The aim is to find the biaxial strain in the (001) plane that brings the Fermi velocity of MnAl (CsCl type) to 2.67 ×10⁵ m/s, with a tolerance of 0.01 ×10⁵ m/s. Runs were done with PBEsol in the unnamed code. It should be kept in mind that calculations are possible at 0, +0.8, +1.6 and +2.4 % and at no other settings.

A first calculation was made at +1.6 %, giving 2.80 ×10⁵ m/s.
Because the value lies above the target and the direction is unknown after one run, a run at 0 % followed. It gives 2.67 ×10⁵ m/s.
This falls within the tolerance, so the search is complete after two runs.